For Sb (R-3m), the pressure is varied until the density is 7.312 g/cm³ within 0.030 g/cm³. Each run is a revTPSS calculation in VASP. Runs are possible only at 0, 1.5, 3 and 4.5 GPa.

A first calculation at 0 GPa yields 6.700 g/cm³.

Current result too low, and pressure raises the density, so the search moves to 1.5 GPa. Result: 6.944 g/cm³.

The last step went the right way but not far enough, so the next run is at 4.5 GPa, further on. It gives 7.330 g/cm³.

Target reached within the tolerance after three runs, so no further runs are needed.

Interpolated between runs, the point of exactly 7.312 g/cm³ lies near 4.36 GPa.

Runs described so far, listed in the order made:

| pressure (GPa) | density (g/cm³) |
|---|---|
| 0 | 6.700 |
| 1.5 | 6.944 |
| 4.5 | 7.330 |